### Crystals of 5 elements: screening by minimum direct gap

Among 12 crystals of 5 elements, the one with a minimum direct gap of 1.46 eV, within 0.10 eV, is sought. Candidates are calculated one after another with PBEsol, using VASP.

The table below lists each candidate together with its mean atomic mass, which is already known.

```
candidate               mean atomic mass (u)
YAl2Ga2InAs6 (Cm)                         71
Na2MgSnSe3S (Cm)                          57
Sc2AlGaSiO8 (Cm)                          26
KBaTiNbO6 (F-43m)                         41
CaZrTiPbO6 (F-43m)                        48
Ca2MgCd2HgO6 (Cm)                         52
Na2InH4IO4 (P4/nmm)                       30
AlGa2InAs2P2 (Pm)                         62
KLaScTaO6 (P4mm)                          50
Ba4HfSnPb2O12 (P4/mmm)                    73
KLaTaBiO6 (P4mm)                          66
Zr2Hf4SiGeO16 (P-4m2)                     52
```

Previous results for crystals of 5 elements show mean atomic mass and minimum direct gap varying in opposite directions in most cases, those with a higher mean atomic mass having a smaller minimum direct gap. This was used to direct the search.

1. For the first candidate, Zr2Hf4SiGeO16, the minimum direct gap comes out as 3.87 eV.
2. The result lies above the target, so YAl2Ga2InAs6, whose mean atomic mass is higher at 71 u, is calculated next. It yields 0.59 eV.
3. A linear estimate from the last two results places the target near a mean atomic mass of 66 u. The closest remaining candidate is KLaTaBiO6 (66 u), which gives 1.51 eV.

As the result lies within the tolerance, the search ended with this crystal.